We searched for the biaxial strain in the (001) plane at which Ba2TiSnO6 (Fm-3m) had a band gap of 2.814 eV, allowing a deviation of 0.020 eV. All runs used PBEsol in VASP 6.6.1. We could only run calculations at -2.4, -1.2, 0, +1.2 and +2.4 %, so we limited the search to these settings.

As a starting point we chose 0 %. The result was 2.983 eV. The value was above the target, but a single run did not show the direction to move in. We tried +1.2 % next and got 2.823 eV. That was close enough, and the search ended here.